At which share of Si replaced by Ge does the density of SiC (zinc blende) reach 5.4 g/cm³, within 0.1 g/cm³? Calculations with r2SCAN+D3(BJ) in GPAW answer this. Calculations can be done at 0, 25, 50, 75 and 100 % and at no other setting.

A first calculation at 0 % yields 3.2 g/cm³. A value that is too low at the outermost setting leaves a single direction open. The search therefore continues with 25 % and obtains 4.0 g/cm³. A straight line through the last two runs reaches the target at about 69 %. The nearest setting available is 75 %, which gives 5.3 g/cm³. This agrees with 5.4 g/cm³ to within the tolerance, and the search is complete.